Which of 11 crystals that contain aluminium has a volume per atom of 14.10 Å³, within 0.50 Å³? To answer this, CHGNet 0.3.0 calculations in the chgnet package were run for one candidate at a time.

Known values of the mean atomic mass for the candidates were as follows.

```json
[
  {"candidate": "AlIn3P4", "structure": "Cm", "mean atomic mass (u)": 61.92},
  {"candidate": "Al3NiPt", "structure": "P3m1", "mean atomic mass (u)": 66.94},
  {"candidate": "MnAlRu2", "structure": "Heusler", "mean atomic mass (u)": 71.02},
  {"candidate": "AlCu", "structure": "R-3m", "mean atomic mass (u)": 45.26},
  {"candidate": "CsAlO2", "structure": "Fd-3m", "mean atomic mass (u)": 47.97},
  {"candidate": "VAlRe2", "structure": "F-43m", "mean atomic mass (u)": 112.59},
  {"candidate": "Al4CoNi3", "structure": "R-3m", "mean atomic mass (u)": 42.87},
  {"candidate": "GaAlN2", "structure": "Pmc2_1", "mean atomic mass (u)": 31.18},
  {"candidate": "ScAl2GaO6", "structure": "R3", "mean atomic mass (u)": 26.46},
  {"candidate": "Al2CdTe4", "structure": "I-4", "mean atomic mass (u)": 96.68},
  {"candidate": "AlAg", "structure": "R-3m", "mean atomic mass (u)": 67.43}
]
```

Earlier data on crystals that contain aluminium linked a higher mean atomic mass with a larger volume per atom in most cases. This relation, limited to crystals that contain aluminium, directed the search.

The search began with Al2CdTe4, which gave 34.45 Å³. The result lay above the target. The next candidate, ScAl2GaO6, had a lower mean atomic mass (26.46 u) and gave 9.82 Å³. A linear estimate from the last two results placed the target near a mean atomic mass of 38.66 u. The closest candidate left was Al4CoNi3, at 42.87 u, which gave 11.91 Å³. Linear estimate of the mean atomic mass at the target: about 60.07 u. Nearest remaining candidate: AlIn3P4 (61.92 u). Result: 24.52 Å³. A straight line through the two latest results set the target near a mean atomic mass of 46.18 u, so AlCu, at 45.26 u, was calculated next. It gave 13.99 Å³. The match was found here, after five runs.